## The transverse strain of BaS (rock salt) as a function of strain along [001] under uniaxial stress

We determine the strain along [001] under uniaxial stress at which the transverse strain of BaS (rock salt) reaches 0.146 %, within 0.030 %, using PBEsol calculations in Quantum ESPRESSO. Calculations are available only at -2, -1, +1 and +2 %.

At -2 %, the first calculation yields 0.297 %. The value so far is too high. Since a crystal that is stretched in one direction usually shrinks across it, the next run used -1 %, which gave 0.146 %. The result meets the target of 0.146 % within the tolerance, ending the search after two runs.